# Finding the pressure that gives Cs2CdS2O6 (R-3m) the wanted volume per atom

The task is to find out at which pressure the volume per atom of Cs2CdS2O6 (R-3m) equals 15.50 Å³, within 0.09 Å³, using calculations with PBEsol in GPAW 26.7.0. One practical point before we go on: calculations can be done only at 0, 1.5, 3 and 6 GPa.

The first run, at 0 GPa, gives 17.42 Å³. So far the value is too high. Here some physics helps: pressure lowers the volume per atom. Following that, we try 1.5 GPa and get 16.72 Å³. A linear estimate based on the last two runs points to about 4.1 GPa. At 3 GPa, the nearest available setting, the result is 16.24 Å³. If we draw a straight line through the last two results, it hits the target at about 5.3 GPa. We run the nearest available setting, 6 GPa, and get 15.53 Å³. We have hit the target of 15.50 Å³ closely enough, so no more runs are needed. In total the search took four runs.